### MgAl2O4 (Cmcm): share of O replaced by S required for a given gap between filled and empty levels

For MgAl2O4 (Cmcm), the share of O replaced by S giving a gap between filled and empty levels of 6.44 eV, to within 0.09 eV, was sought through a series of calculations with G0W0@r2SCAN in VASP. The crystal structures had been relaxed beforehand with HSE06. The runs were restricted to the following settings: 0, 2.5, 4.17 and 6.25 %.

A first calculation at 0 % yielded 8.24 eV. The value from the first run was too high, and that run had already used a setting at the limit of the range. This left settings on one side only. The run with 4.17 % gave 7.27 eV. The straight line through the two most recent results crossed the target near 7.7 %. At 6.25 %, the nearest available setting, the result was 6.50 eV. This met the tolerance, and the search stopped after three runs.

The table below gives every run described above, in the order of execution.

```
share replaced (%)  gap between filled and empty levels (eV)
0                                                       8.24
4.17                                                    7.27
6.25                                                    6.50
```